## The effective electron mass of crystals that contain aluminium and the choice of a candidate

Which of 13 crystals that contain aluminium has an effective electron mass of 0.126 mₑ, within 0.020 mₑ? The effective electron mass is calculated with r2SCAN in VASP for one candidate at a time.

For each candidate the band gap is already known from earlier work of this kind and appears in the table that follows.

| candidate | band gap (eV) |
|---|---|
| Al6Sb4AsP (Pm) | 0.91 |
| NaAlSiO4 (P6_3) | 4.72 |
| Al2Ga3In4BSb10 (C2) | 0.35 |
| AlInO3 (R-3c) | 2.77 |
| Sc2AlInO6 (P-6m2) | 3.00 |
| YAlIn2N4 (Pmm2) | 0.70 |
| AlPO4 (Pnma) | 6.56 |
| YScAl2N4 (Pmmm) | 1.23 |
| Al2GaInSb4 (P-42m) | 0.60 |
| LaLu5Al2O12 (Cm) | 4.60 |
| CaAlSbS (R3m) | 1.70 |
| LaTiAlGeO6 (F-43m) | 2.93 |
| AlGaS3 (Cc) | 2.78 |

Earlier results for crystals that contain aluminium show that those with a larger band gap mostly have a larger effective electron mass. This relation guides the choice among the candidates.

The calculation for the first candidate, Sc2AlInO6, yields 0.598 mₑ. The result is too high. The next candidate therefore has a smaller band gap: Al2Ga3In4BSb10, at 0.35 eV, which gives 0.032 mₑ. A straight line through the last two results puts the target at a band gap of about 0.79 eV. Among the crystals left, YAlIn2N4 comes nearest, with 0.70 eV, and it gives 0.126 mₑ. The result agrees with 0.126 mₑ within the tolerance, which identifies this crystal as the one sought.